### Selecting one of the crystals that contain beryllium by its minimum direct gap

Which of 14 crystals that contain beryllium has a minimum direct gap of 2.679 eV, within 0.100 eV? The minimum direct gap is calculated for one candidate at a time, with HSE06 in VASP. The calculations used structures relaxed beforehand with r2SCAN.

The table lists the candidates with their known mean atomic mass.

| candidate | mean atomic mass (u) |
|---|---|
| BeSe (wurtzite) | 44 |
| BeCd2Se3 (Cc) | 78 |
| BeAl2SiP4 (I-42m) | 27 |
| Zn2BeS3 (R3m) | 39 |
| ZnBeSi2As4 (I-42m) | 54 |
| La2BeSb2Te (P-6m2) | 110 |
| ZnBeTe2 (P3m1) | 82 |
| La2BeSb2Se (P-6m2) | 102 |
| BeCd3S4 (I-42m) | 59 |
| MgBeC4 (Cmmm) | 14 |
| BeAl2SiAs4 (I-42m) | 49 |
| La2BeSb2S (P-6m2) | 94 |
| BaBe2As2 (I4/mmm) | 61 |
| Zn2BeSeS2 (P3m1) | 47 |

Earlier results for crystals that contain beryllium show that those with a higher mean atomic mass mostly have a smaller minimum direct gap. This trend guided the choice of candidates.

The first calculation, for Zn2BeS3, gives 4.098 eV.

This lies above the target. A higher mean atomic mass is needed. ZnBeTe2 has 82 u and gives 2.776 eV.

The search ends with ZnBeTe2. Its value of 2.776 eV meets the target.